Choosing the strain along [0001] under uniaxial stress for a wanted mean nearest-neighbour distance of GaAgO2 (R-3m)

Question: at which strain along [0001] under uniaxial stress does the mean nearest-neighbour distance of GaAgO2 (R-3m) reach 2.0133 Å, within 0.0008 Å? Calculations with PBEsol in VASP 6.6.1 answer it. Runs are possible only at -0.8, 0, +0.8 and +1.6 %.

At +1.6 %, the first run gives 2.0288 Å. The current result is too high. This points to 0 %, because stretching a crystal usually moves its atoms apart, and the run at 0 % gives 2.0179 Å.

The linear estimate from the last two runs is about -0.68 %, so the next run is at -0.8 %, the nearest setting: 2.0128 Å. That is close enough to the target of 2.0133 Å, and the search stops after three runs.